# Protocol: the biaxial strain in the (0001) plane needed for a target band gap of Al2SeS (P-6m2)

Aim: the biaxial strain in the (0001) plane that brings the band gap of Al2SeS (P-6m2) to 2.29 eV, within 0.01 eV. Method: GLLB-SC in GPAW. I took the crystal structures from a previous relaxation with PBE+D3(BJ). The set of settings I can compute is fixed to 0, +0.8, +1.6 and +2.4 %, and no other setting can be checked.

At +1.6 %, the first calculation yields 2.17 eV. Too low so far. Since a single point does not tell me the direction, I run at +0.8 % as well and obtain 2.23 eV.

Drawing a straight line through the last two runs puts the target at roughly 0.00 %. I take 0 %, the nearest available, and get 2.29 eV. That meets the target of 2.29 eV within the tolerance, and the search ends after three runs.